At which biaxial strain in the (001) plane does the density of Sn4Se3S5 (Cm) reach 5.03 g/cm³, within 0.01 g/cm³? We answer this with PBEsol calculations in VASP 6.6.1. Only the settings -3, -2, -1 and 0 % can be computed, and the search is restricted to them.

At 0 %, the first result is 4.95 g/cm³. So far the result is too low. It is known that stretching a crystal usually lowers its density. This points to −1 % as the next setting, which yields 5.03 g/cm³. That meets the target of 5.03 g/cm³ within the tolerance. The search ends after two runs.